The aim is to find the pressure at which the change in volume per atom of W4Te3S5 (Pm) reaches -4.78 %, within 0.20 %. This is determined with PBE+D3(BJ) calculations in GPAW 26.7.0. Runs are available at 1, 2, 3 and 4 GPa and at no intermediate or further settings.

Starting at 2 GPa, the calculated value is -3.38 %.
The first value exceeds the target. To find which way to go, 3 GPa is tried next, which gives -4.72 %.
The result is within the tolerance, which ends the search. In total, two runs were needed.